Setting the band gap of MgZnO2 (P4/mmm) by adjusting the biaxial strain in the (001) plane

Problem: find the biaxial strain in the (001) plane for which the band gap of MgZnO2 (P4/mmm) is 1.402 eV, within 0.020 eV. Method: calculations with AM05, carried out in SIESTA. Calculations can only be carried out at the following settings: -1.2, 0, +1.2 and +2.4 %.

We start at 0 %. The result is 1.640 eV.

The first result exceeds the target. A second point is needed to see the direction, so we calculate at +2.4 % and get 1.389 eV.

Since this value lies within the tolerance, no further run is needed.